Among 11 crystals of three elements, one is sought whose mean nearest-neighbour distance equals 2.34 Å to within 0.03 Å. Candidates are calculated one by one with PBEsol in VASP. Listed below is the mean atomic mass, already available, for each candidate.

| candidate | mean atomic mass (u) |
|---|---|
| Si5SnN8 (Pm) | 26.51 |
| AlW2Mo3 (Pm) | 113.75 |
| InFe2Rh3 (P-3m1) | 89.21 |
| Ca2CoO3 (Immm) | 31.18 |
| Ge2TeSe (R3m) | 87.96 |
| Cu2SeS (R-3m) | 59.53 |
| TiMnN2 (P6_3/mmc) | 32.70 |
| FeRuSi4 (Pmma) | 44.88 |
| Au6HgSn (R-3m) | 187.64 |
| KPd2O3 (R-3m) | 49.99 |
| ZrPbN2 (R-3m) | 81.61 |

Earlier results for crystals of three elements show that those with a higher mean atomic mass mostly have a larger mean nearest-neighbour distance. This guides the choice.

1. The first candidate is KPd2O3. Its mean nearest-neighbour distance comes out as 2.13 Å.
2. A value below the target calls for a higher mean atomic mass. The choice is ZrPbN2, whose mean atomic mass is 81.61 u, and its result is 2.35 Å.

This crystal is the one sought, and the search ends.